# Which of the crystals of space group P4mm that contain silver has the wanted maximum zone-centre phonon frequency without LO shift

Among 10 crystals of space group P4mm that contain silver, one with a maximum zone-centre phonon frequency without LO shift of 285 cm⁻¹, within 4 cm⁻¹, is sought. Calculations with EAM in LAMMPS 22 Jul 2025 are run one candidate at a time. Earlier calculations give the bulk modulus of each candidate. The table lists these values.

| candidate | bulk modulus (GPa) |
|---|---|
| Ag2Au3Pt | 140.0 |
| Ti7Al4Ag3 | 82.6 |
| Co2NiAg | 137.7 |
| Cu3Ag3Au2 | 125.9 |
| NiCu2Ag | 112.9 |
| Co2CuAg | 134.9 |
| CoCu2Ag3 | 118.6 |
| Ag3Au2Pd3 | 143.1 |
| Mg3Ag13 | 88.5 |
| Fe2Co3Ag3 | 138.4 |

We choose candidates using a trend in earlier results for crystals of space group P4mm that contain silver. In these, the maximum zone-centre phonon frequency without LO shift is mostly lower when the bulk modulus is higher.

CoCu2Ag3 is the first candidate. It gives 241 cm⁻¹. Since the value is too low, we move to a lower bulk modulus. The candidate is Ti7Al4Ag3 (82.6 GPa), which gives 282 cm⁻¹. This matches the target of 285 cm⁻¹. The search stops with this crystal.